Which of 13 crystals of space group P2 has a band gap of 1.13 eV, within 0.10 eV? The band gap is calculated with PBEsol in the unnamed code, one candidate at a time.

The table below collects the mean nearest-neighbour distance for every candidate, as found in earlier calculations.

```
candidate     mean nearest-neighbour distance (Å)
Zn2SeS                                     2.3779
Al2Ga2Sb2PN                                2.2062
Na6WPbO8                                   2.1121
MgZrTa2O8                                  1.9527
Ta3Mo3C4N2                                 2.1886
Na6WSiO8                                   1.9525
Al2Ga2SbAs2P                               2.4440
Na6WGeO8                                   2.0090
ZrTiWSi6                                   2.5500
ZrTi3O8                                    1.8877
Na6WSnO8                                   2.0869
Hg2TeSe                                    2.6397
GeSn7Sb4                                   2.9943
```

The choice is guided by a trend seen earlier for crystals of space group P2. Those with a larger mean nearest-neighbour distance mostly show a smaller band gap.

First calculated: Na6WSiO8, giving 3.06 eV. That is above the target, so the next candidate has a larger mean nearest-neighbour distance: Zn2SeS, at 2.3779 Å. It gives 1.08 eV. That matches the target 1.13 eV within the tolerance, and the search ends after two runs.